Which of 12 crystals with the bcc structure has a shear modulus of 20.8 GPa, within 5.0 GPa? The shear modulus is calculated with PET-OMat-S in UPET, one candidate at a time.

The table below gives the mean nearest-neighbour distance of every candidate, taken from earlier calculations.

\begin{tabular}{lr}
\hline
candidate & mean nearest-neighbour distance (Å) \\
\hline
Fe & 2.4547 \\
Sb & 3.2843 \\
Na & 3.6337 \\
Ta & 2.8727 \\
Tl & 3.4421 \\
Sr & 4.1186 \\
Cr & 2.4681 \\
W & 2.7590 \\
K & 4.5575 \\
Mo & 2.7373 \\
V & 2.5939 \\
Li & 2.9693 \\
\hline
\end{tabular}

Among crystals with the bcc structure, a larger mean nearest-neighbour distance mostly goes with a lower shear modulus, according to earlier results. The search uses this as a guide.

The first calculation, for Na, gives 2.6 GPa. That is too low, so the next candidate has a smaller mean nearest-neighbour distance: Tl, with 3.4421 Å. It gives 3.6 GPa. Too low. The search moves to a smaller mean nearest-neighbour distance and takes Sb (3.2843 Å). Its result is 17.3 GPa. That settles it: this is the crystal that was looked for.